## The formation energy across crystals of three elements and how to locate a target value

We have 10 crystals of three elements and want one with a formation energy of −1.8318 eV/atom, give or take 0.1000 eV/atom. The formation energy is calculated with PBE, using CP2K 2026.2, for one crystal at a time.

Before starting, it helps to look at what is already known. The mean nearest-neighbour distance of each candidate has been calculated before and is given below.

| candidate | mean nearest-neighbour distance (Å) |
|---|---|
| W3Mo2Si10 (Fmmm) | 2.61 |
| YScN2 (C2/m) | 2.30 |
| HfGa2Co2 (I4/mmm) | 2.45 |
| Ca4SnBi (P4mm) | 3.24 |
| MgZrO3 (R3c) | 2.06 |
| TaAlO4 (I-4m2) | 1.95 |
| Ge4SeS3 (Cmmm) | 2.73 |
| KCu4Se3 (P4/mmm) | 2.59 |
| Ti4Au3Ir (P4/mmm) | 2.75 |
| Zn5Te4S (R3m) | 2.58 |

The search is guided by a trend seen in earlier results for crystals of three elements, where a larger mean nearest-neighbour distance mostly goes with a higher formation energy.

1. We begin with KCu4Se3, which gives −0.3477 eV/atom.
2. Too high. We therefore choose MgZrO3, with a smaller mean nearest-neighbour distance of 2.06 Å, and obtain −3.0821 eV/atom.
3. From the last two results, a straight line suggests a mean nearest-neighbour distance of roughly 2.30 Å. Among the candidates still open, YScN2 is closest with 2.30 Å. It gives −1.8297 eV/atom.

This crystal meets the target of −1.8318 eV/atom within the tolerance, so it is the one we were looking for. The search took three runs.